We want the maximum atomic spin moment of MnFe2Ni3 (P2/m) to come to 2.35 μB, give or take 0.01 μB, by changing the biaxial strain in the (001) plane. Each run is a calculation with PBEsol in GPAW. Only the following settings are available for runs: -2, -1, 0, +1 and +2 %.

The run at 0 % comes first and gives 2.43 μB. The first value lies above the target. To learn which way to move, we add a run at +1 %, giving 2.46 μB. Drawing a straight line through the last two results, we expect the target near -2.7 %. We run at -2 %, the closest setting available, and obtain 2.35 μB. That is within the tolerance, and the search is complete.

For reference, all runs are collected in the following table in the order they were made.

| strain (%) | max. spin moment of an atom (μB) |
|---|---|
| 0 | 2.43 |
| 1 | 2.46 |
| -2 | 2.35 |